Candidates with a given mean nearest-neighbour distance from crystals that contain germanium

The target is a mean nearest-neighbour distance of 1.9929 Å, with a tolerance of 0.0300 Å, among 12 crystals that contain germanium. Each candidate is calculated in turn with PET-OMAD-S in UPET 0.3.1.

Known values of mean atomic mass for all candidates are listed here.

| candidate | structure | mean atomic mass (u) |
|---|---|---|
| PdPtSiGe | Pc | 100.6 |
| Ge4TeSe2S | C2/m | 76.0 |
| IrMoSiGe | Pmm2 | 97.2 |
| Sr3Ga3SiGe2H3 | R3 | 54.0 |
| TaGe2 | Fddd | 108.7 |
| W3Si4Ge2 | I4/mmm | 89.9 |
| ZnGeAsP | R3m | 61.0 |
| ZrTi3Si2Ge2 | Pm | 54.5 |
| Si4GeC3 | P-43m | 27.6 |
| HfSi2Ge4SnO16 | Cm | 37.5 |
| RhGe | Pnma | 87.8 |
| LiLaGe | P6_3mc | 72.8 |

The choice of candidates follows a pattern seen in earlier results for crystals that contain germanium: a higher mean atomic mass mostly comes with a larger mean nearest-neighbour distance.

First in line is Ge4TeSe2S, with a mean nearest-neighbour distance of 2.7597 Å. Since the value is above the target, a candidate with a lower mean atomic mass is chosen: Si4GeC3, at 27.6 u. Its result is 1.9936 Å. This is the crystal that was looked for, so the search ends here.